Matching a required strain normal to the plane of MoGe2 (I4/mmm) through the biaxial strain in the (001) plane

This search looked for the biaxial strain in the (001) plane that gave MoGe2 (I4/mmm) a strain normal to the plane of -0.19 %, within 0.05 %. The strain normal to the plane was calculated with PBEsol, using CP2K. Runs were possible only at the settings -1, -0.5, +0.5 and +1 %, so the calculations were limited to these values.

The search began at -0.5 %, with a result of 0.24 %. At this point the value was too high. From physics, a crystal that is stretched in a plane usually gets thinner across it. Following this, +0.5 % was run next and gave -0.22 %. As this was close enough to -0.19 %, the search was finished.